I ask which of 11 crystals with the half-Heusler structure has a formation energy of -0.9002 eV/atom, within 0.0300 eV/atom, and calculate the formation energy for one candidate at a time with r2SCAN in the unnamed code.

For each candidate, the table gives its mean nearest-neighbour distance from earlier calculations.

| candidate | mean nearest-neighbour distance (Å) |
|---|---|
| YPdSn | 2.8638 |
| ZrRuSi | 2.6144 |
| TiNiSi | 2.3994 |
| ZrCoBi | 2.6778 |
| TaIrGe | 2.5910 |
| NbNiSi | 2.4426 |
| AlCuRh | 2.4423 |
| LaPdSn | 2.9715 |
| LiMgBi | 2.8171 |
| YPtSb | 2.8512 |
| InCuAg | 2.6488 |

In earlier results for crystals with the half-Heusler structure, crystals with a larger mean nearest-neighbour distance mostly had a lower formation energy. I rely on this when picking the next candidate.

I start with YPtSb and obtain -1.3686 eV/atom. Since the result lies below the target, I choose a candidate with a smaller mean nearest-neighbour distance. It is InCuAg (2.6488 Å), and the result is 0.0942 eV/atom. On a straight line through the last two results the target lies at a mean nearest-neighbour distance of about 2.7864 Å, so I go to LiMgBi, which comes nearest among the rest at 2.8171 Å. It yields -0.3189 eV/atom. The search ends without a match. From the results so far and the rule that guided the search, the wanted crystal should have a mean nearest-neighbour distance between 2.8171 Å and 2.8512 Å, but none of the untried candidates falls in that range. The closest result was that of YPtSb, at -1.3686 eV/atom.